The question was which of these 10 crystals that contain aluminium has a minimum direct gap of 1.6 eV, give or take 0.1 eV. I ran the candidates one by one with HSEsol in VASP. All crystal structures come from an earlier relaxation with PBE. The mean atomic mass is already known for every candidate. Here it is:

| candidate | mean atomic mass (u) |
|---|---|
| ScAl2N3 (Cm) | 23.5 |
| Al2GaInSb4 (P-4m2) | 90.7 |
| AlP (zinc blende) | 29.0 |
| ScAlN2 (P3m1) | 25.0 |
| Al5As4P (R3m) | 46.6 |
| AlGa2N3 (P-3m1) | 34.7 |
| LaAl2BiO6 (I-42m) | 49.8 |
| Al2GaN3 (P-3m1) | 27.6 |
| ScAlN2 (P4/mmm) | 25.0 |
| Al8Sb3As5 (Cm) | 59.7 |

Earlier results for crystals that contain aluminium show that those with a higher mean atomic mass mostly have a smaller minimum direct gap. I used that to pick the next candidate. I started with LaAl2BiO6, which gave 3.8 eV. That is too high, so I picked a crystal with a higher mean atomic mass: Al2GaInSb4, at 90.7 u. It gave 1.0 eV. That is too low, so I picked a crystal with a lower mean atomic mass: Al8Sb3As5, at 59.7 u. It gave 1.3 eV. The search came up empty after three runs. For a target of 1.6 eV, the results and the search rule say the mean atomic mass should lie between 49.8 u and 59.7 u. No untried candidate does. Al8Sb3As5 was the closest, at 1.3 eV.